We wanted to find the uniaxial strain along z at which the energy above the undeformed crystal of Cu (fcc) came to 0.6 meV/atom, within 0.2 meV/atom, and answered this with r2SCAN calculations in the unnamed plane-wave code. Runs could be carried out only at -3, -2.5, -2, -1.5, -1 and -0.5 %, so the search was restricted to these settings.

At -3 %, the first calculation gave 6.8 meV/atom.

Given a value that was too high, and given that the energy rises as the crystal is deformed further, the search moved to -2.5 %. The calculation returned 4.7 meV/atom.

The last step went the right way but not far enough, so the next run was made further on, at -1.5 %. It gave 1.7 meV/atom.

The direction was right, though the step was too small. A run at -1 %, further along, gave 0.7 meV/atom.

With the result inside the tolerance around the target of 0.6 meV/atom, the search finished after four runs.

The following table summarises the runs in the order in which they were done.

```
strain (%)  energy above the undeformed crystal (meV/atom)
-3                                                     6.8
-2.5                                                   4.7
-1.5                                                   1.7
-1                                                     0.7
```